### Tuning the band gap of BN (zinc blende) through the uniaxial strain along z

At which uniaxial strain along z does the band gap of BN (zinc blende) reach 4.81 eV, within 0.01 eV? Calculations with r2SCAN in the unnamed code are used to find out. No setting other than 0, +0.5, +1, +1.5, +2, +2.5 and +3 % is available for a run.

At 0 %, the starting point, the result is 5.00 eV. A value too high at the extreme setting leaves settings on one side only. Of these, +1 % comes next. Its result is 4.90 eV. By a linear estimate from the two most recent runs, the target lies at about +1.90 %. At +2 %, the nearest available setting, the result is 4.80 eV. This is within the tolerance, and the search ends.